# Which of the crystals of three elements comes closest to a target minimum direct gap?

Calculations with TPSS in VASP, one candidate at a time, are used to find which of 10 crystals of three elements has a minimum direct gap of 2.285 eV, within 0.080 eV. A relaxation with r2SCAN preceded these calculations and provided the crystal structures.

To guide the search, we use the mean atomic mass of each candidate, which is already available:

```
candidate	mean atomic mass (u)
Mg5SeS4 (Imm2)	32.87
Mg8Se5S3 (R3m)	42.84
Mg3ZnS4 (P3m1)	33.32
AgGaS2 (I-42d)	60.43
TaVO5 (Pmc2_1)	44.56
NbAsO4 (P-1)	38.64
ScIn5N6 (P3m1)	58.59
HfSnS4 (P-4m2)	70.91
AlBO3 (R-3c)	17.16
BaTiO3 (cubic perovskite)	46.64
```

Earlier calculations on crystals of three elements show that the minimum direct gap mostly decreases as the mean atomic mass increases. This rule, which we apply only to crystals of three elements, guides the choice. Our first choice is Mg3ZnS4, which gives 2.934 eV. This is too high, so we turn to a crystal with a higher mean atomic mass: NbAsO4, with 38.64 u. It gives 2.341 eV. We have found the crystal we were looking for, which ends the search.